### Which strain along [001] under uniaxial stress gives Mg3MnO4 (C2/m) the wanted mean nearest-neighbour distance

The aim is to find the strain along [001] under uniaxial stress at which the mean nearest-neighbour distance of Mg3MnO4 (C2/m) comes to 2.1270 Å, within 0.0005 Å, using rigid-ion Morse calculations in LAMMPS. Calculations can be carried out only at the following settings: -1.5, -0.75, 0, +0.75 and +1.5 %.

The first run, at 0 %, gives 2.1247 Å. So far the result is too low, and stretching a crystal usually moves its atoms apart. This points to +1.5 % as the next setting, which yields 2.1285 Å. Drawing a straight line through the last two results points to about +0.91 %. At +0.75 %, the nearest setting available, the result is 2.1272 Å. This is within the tolerance of the target, and the search ends.

For reference, the complete set of runs is collected here in the order they were made.

| strain (%) | mean nearest-neighbour distance (Å) |
|---|---|
| 0 | 2.1247 |
| 1.5 | 2.1285 |
| 0.75 | 2.1272 |